# Searching among crystals that contain magnesium for a wanted maximum atomic spin moment

Target: a maximum atomic spin moment of 7.2 μB, with a tolerance of 0.2 μB. Candidates: 15 crystals that contain magnesium. Each is calculated in turn with PBE+U in VASP.

For each candidate, the volume per atom from earlier calculations is listed here.

| candidate | structure | volume per atom (Å³) |
|---|---|---|
| Mg2CoF6 | P-31c | 11.3 |
| MgMnGeO5 | C2/c | 11.0 |
| MgNi2O3 | Immm | 9.4 |
| MgV3CdO8 | P6_3mc | 11.8 |
| MgCr2F10 | C2 | 13.6 |
| MgCoGe2O6 | C2/c | 11.3 |
| RbMgFeF6 | Imma | 15.8 |
| Li4GdMg8 | C2/m | 22.8 |
| Mg2Nb2NiO8 | C2/c | 11.4 |
| Eu2MgWO6 | Fm-3m | 12.9 |
| MgVB2O6 | P-1 | 9.3 |
| MgMn8O13 | R-3 | 11.3 |
| GdMgP2 | I4_1/amd | 20.3 |
| MgFe3Si2O8 | C2/m | 11.2 |
| Eu4MgNi | F-43m | 33.5 |

Earlier results for crystals that contain magnesium show that those with a larger volume per atom mostly have a larger maximum atomic spin moment. We use this to guide the choice.

We start with RbMgFeF6. Its maximum atomic spin moment comes out as 4.4 μB. That's too low, so next is a crystal with a larger volume per atom: Li4GdMg8, at 22.8 Å³. It gives 7.1 μB. That matches the target within the tolerance. This crystal is the one we were looking for.